## A crystal with the wanted Debye temperature, picked from crystals that contain bismuth

Task: among 10 crystals that contain bismuth, find one with a Debye temperature of 224.0 K to within 10.0 K. Candidates are calculated one after another with PET-OMat-S in UPET 0.3.1.

Earlier calculations give the mean nearest-neighbour distance for all candidates, collected in this table.

| candidate | mean nearest-neighbour distance (Å) |
|---|---|
| Pd4PtRuBi6 (R-3) | 2.81 |
| LaAl2BiO6 (R3) | 2.02 |
| Al3Ga3BiAs5 (P3m1) | 2.51 |
| CaMg2Bi2 (P-3m1) | 3.03 |
| Na2LiBi3S6 (C2/m) | 2.84 |
| K2NbBiO6 (P4/mmm) | 2.22 |
| Ga4In4BiSb3As4 (R3m) | 2.59 |
| In2Pd2Bi (P3m1) | 2.80 |
| NaLi2LaBi2 (P-3m1) | 3.00 |
| YPdBi (half-Heusler) | 2.92 |

Earlier results for crystals that contain bismuth show that those with a larger mean nearest-neighbour distance mostly have a lower Debye temperature, which helps pick the next candidate.

Run 1 is CaMg2Bi2, and the Debye temperature comes out as 203.4 K.

Too low, so we chose NaLi2LaBi2, with a smaller mean nearest-neighbour distance of 3.00 Å. It gives 223.6 K.

So this crystal is the one the search was after. Done after two runs.